Among 9 crystals of space group R3m, I looked for one with a maximum zone-centre phonon frequency without LO shift of 485 cm⁻¹, within 20 cm⁻¹, calculating the maximum zone-centre phonon frequency without LO shift with PET-OMAD-S in UPET 0.3.1 for one candidate at a time.

Below is the mean atomic mass of every candidate, which did not need to be calculated:

```
candidate    mean atomic mass (u)
YSc2InN4                     43.7
ZnHg7Te5Se3                 146.5
SnPb4TeSe4                  139.1
Ge4SeS7                      49.5
Cd2Pb3Te2S3                 119.8
Hf6NbC4N3                    89.6
GaIn4SbAs4                   95.0
Cd2Hg2Te3Se                 136.0
VGe2Sb                       79.5
```

Among crystals of space group R3m, a higher mean atomic mass has mostly gone together with a lower maximum zone-centre phonon frequency without LO shift in earlier results, and this guided the search.

1. Starting with Cd2Hg2Te3Se, I obtained a maximum zone-centre phonon frequency without LO shift of 178 cm⁻¹.
2. To bring the value up, the next crystal needed a lower mean atomic mass. I took VGe2Sb, with 79.5 u, and the result was 260 cm⁻¹.
3. As the value was too low, I moved to YSc2InN4, whose mean atomic mass of 43.7 u is lower. It gave 623 cm⁻¹.
4. Joining the last two results by a straight line suggests a mean atomic mass of about 57.3 u. I took Ge4SeS7 (49.5 u), the nearest of those left, and obtained 351 cm⁻¹.

I regret that the search ended without finding a crystal that meets the requirement. By the rule that guided it and by the results obtained, the mean atomic mass of the wanted crystal should fall between 43.7 u and 49.5 u. No untried candidate lies in that interval. Of all the crystals computed, Ge4SeS7 came closest, with 351 cm⁻¹.